The question here is at which share of Zn replaced by Mg the formation energy of Zn5HgSe2S4 (Cm) reaches −0.654 eV/atom, within 0.020 eV/atom. We answer it with PET-OMAD-S calculations in UPET. Runs can be done at 0, 20, 60, 80 and 100 %, but not at any setting in between or beyond.

The search begins at 80 %, with a result of −1.049 eV/atom. Since the result is too low and the direction is not yet known, we make a second run at 20 %. The result is −0.754 eV/atom.

Still short of the target in the same direction, we continue to 0 %, which gives −0.660 eV/atom. That is close enough to the target of −0.654 eV/atom, so the search ends after three runs.